The question is at which biaxial strain in the (0001) plane the strain normal to the plane of SrCu2As2 (P-3m1) reaches -1.9 %, within 0.4 %. We answer it with CHGNet 0.3.0 calculations in the chgnet package. The available runs are at -2.4, -1.2, +1.2 and +2.4 % only.

Run one, at -1.2 %: 1.7 %. We are too high at the moment. We know that a crystal that is stretched in a plane usually gets thinner across it. That points to +2.4 %, which gives -3.4 %.

A straight line through the last two runs reaches the target at about +1.3 %. The nearest available setting is +1.2 %, and it gives -1.7 %. This is close enough to -1.9 %, within the tolerance. The search ends after three runs.